# Progress on a search of films with (111) faces by work function

We are looking for a crystal among 12 films with (111) faces whose work function is 4.023 eV, to within 0.050 eV. Each candidate is calculated with PBEsol in GPAW, one after the other. Previous calculations supply the mean nearest-neighbour distance of each candidate. They are summarised in the following table.

```
candidate	crystal structure	film	mean nearest-neighbour distance (Å)
SrBi3(111)	Cu3Au type	5.8 Å	3.33
Al6GaAg(111)	–	9 Å, Ga at the surface	2.82
MgPd3(111)	Cu3Au type	9.0 Å	2.74
In2Au(111)	antifluorite	3.8 Å	2.78
Al(111)	fcc	16.2 Å	2.84
LaInCd2(111)	–	8 Å, Cd at the surface	3.15
Ag2Au3(111)	–	12 Å, Ag at the surface	2.88
Nb(111)	bcc	7.6 Å	2.67
Cu(111)	–	8 Å, Cu at the surface	2.51
Mg4Ge3Sn2(111)	–	11 Å, Sn at the surface	2.79
FePd3(111)	Cu3Au type	8.8 Å	2.61
Rb2WCl6(111)	Fm-3m	17.0 Å	2.60
```

For films with (111) faces, previous results suggest that the mean nearest-neighbour distance and the work function tend to move in opposite directions: a larger mean nearest-neighbour distance mostly means a smaller work function. The search makes use of this.

Our first calculation was for SrBi3(111). Its work function is 3.558 eV. That is too low, so the next candidate should have a smaller mean nearest-neighbour distance. We chose LaInCd2(111), whose mean nearest-neighbour distance is 3.15 Å, and it gives 3.204 eV. Here the rule of thumb fails. LaInCd2(111) moves away from the target, so more than the mean nearest-neighbour distance matters. Since the value is too low, we picked Al6GaAg(111), which has a smaller mean nearest-neighbour distance of 2.82 Å. The result is 3.967 eV. The last two results define a straight line that reaches the target at a mean nearest-neighbour distance of about 2.80 Å. Among those left, Mg4Ge3Sn2(111) is closest (2.79 Å), and its result is 3.978 eV. That matches the target of 4.023 eV within the tolerance, and the search ends after four runs.